## Matching a desired band gap within a set of crystals of space group P3m1

Here we search 8 crystals of space group P3m1 for one with a band gap of 0.9 eV, accepting a deviation of 0.1 eV. The calculations, made one candidate at a time, use PBE in PySCF. These calculations start from crystal structures that had been relaxed with PBEsol.

We already know the mean atomic mass of all candidates. It is listed below.

| candidate | mean atomic mass (u) |
|---|---|
| Ga2AsP | 61 |
| InB3AsN3 | 33 |
| AlGa5P6 | 47 |
| Al2GaN3 | 28 |
| Al2GaP3 | 36 |
| AlGa3In2Sb6 | 100 |
| Al2GaAs3 | 58 |
| Si5Sn7 | 81 |

It helps to know a trend seen in earlier results for crystals of space group P3m1: a higher mean atomic mass usually comes with a smaller band gap. We rely on this trend when picking candidates.

1. We begin with Al2GaP3. Its band gap comes out as 1.6 eV.
2. Since the value is too high, the next candidate should have a higher mean atomic mass. We take Al2GaAs3 (58 u) and find 1.2 eV.
3. From a straight line through the last two results we estimate a mean atomic mass of about 74 u. The best match among the remaining crystals is Si5Sn7 (81 u), for which we find 0.0 eV.
4. Assuming a straight line through the two most recent points, the target should correspond to a mean atomic mass of about 64 u. We therefore calculate Ga2AsP, whose mean atomic mass of 61 u is closest, and obtain 0.9 eV.

Its value matches the target of 0.9 eV within the tolerance, so this crystal is the one we sought.